For InAg2Au (P3m1) I looked for the biaxial strain in the (11-20) plane that gives a density of 11.038 g/cm³, accepting a deviation of up to 0.010 g/cm³. The calculations were done with PBE in SIESTA. For this check, calculations are possible at -2.4, -1.2, 0, +1.2 and +2.4 % only, and I cannot add intermediate settings.

The first run, at −1.2 %, gives 11.224 g/cm³. The value so far is too high. Since stretching a crystal usually lowers its density, I moved to 0 %, which gave 11.216 g/cm³. Since the change went the right way but fell short, the next setting is +2.4 %, further along. Result: 11.035 g/cm³. That is within tolerance, so I stopped there. By interpolation, the setting for exactly 11.038 g/cm³ is close to +2.36 %.

The table below lists every run described above, in the order I made them.

| strain (%) | density (g/cm³) |
|---|---|
| −1.2 | 11.224 |
| 0 | 11.216 |
| 2.4 | 11.035 |